# A numerical search through crystals of three elements for a wanted effective hole mass

The question is which of 14 crystals of three elements has an effective hole mass of 0.74 mₑ, within 0.04 mₑ. I calculate the effective hole mass for one candidate at a time with rev-vdW-DF2 in VASP.

Earlier calculations give the following minimum direct gap for the candidates.

```
candidate,structure,minimum direct gap (eV)
Ge3SnCl8,P-6m2,2.268
Zn2TeSe,R3m,0.409
GePSe3,C2/m,0.830
Sc2TeSe2,R-3m,1.352
CdZnS2,P-3m1,1.323
Sn8TeSe7,Cm,0.687
W4Se5O3,Cm,0.979
Mo4Se7S,Cm,1.267
B3AsN2,Cm,1.367
Ge2Bi2Se5,P-3m1,0.303
SnBi4Te7,P-3m1,0.306
W4Se5S3,P3m1,1.018
Ga2SeS,R3m,1.042
W2SeS3,Pm,1.539
```

Among crystals of three elements, a larger minimum direct gap has mostly gone with a larger effective hole mass in earlier results. I let this guide my choice.

1. Run 1: Ga2SeS, with an effective hole mass of 0.30 mₑ.
2. Since the result falls short of the target, I choose B3AsN2, with a larger minimum direct gap of 1.367 eV. It yields 0.33 mₑ.
3. Too low. The next candidate has a larger minimum direct gap: W2SeS3 (1.539 eV). The result is 0.75 mₑ.

That matches the target of 0.74 mₑ within the tolerance, and I stop after three runs.